Finding the right density among crystals of two elements

Which of these 9 crystals of two elements has a density of 4.95 g/cm³, give or take 0.10 g/cm³? We work through them one by one with PBE+D3(BJ) runs in CP2K 2026.2. For guidance, the mean atomic mass of each candidate, already known:

| candidate | structure | mean atomic mass (u) |
|---|---|---|
| LaBr2 | P6_3/mmc | 99.57 |
| MgAl2 | Cmcm | 26.09 |
| GeO2 | C222_1 | 34.88 |
| AlP | rock salt | 28.98 |
| ZnO | P6_422 | 40.69 |
| LiPb | Pmmn | 107.07 |
| LiCd2 | P6/mmm | 77.25 |
| GaSe | P6_3/mmc | 74.35 |
| LiBr | rock salt | 43.42 |

Earlier results for crystals of two elements show that those with a higher mean atomic mass mostly have a higher density, which helps pick the next candidate. We started with AlP. Its density comes out at 3.06 g/cm³. Too low, so we chose GaSe, with a higher mean atomic mass of 74.35 u. It gives 4.98 g/cm³. So this crystal is the one the search was after. Done after two runs.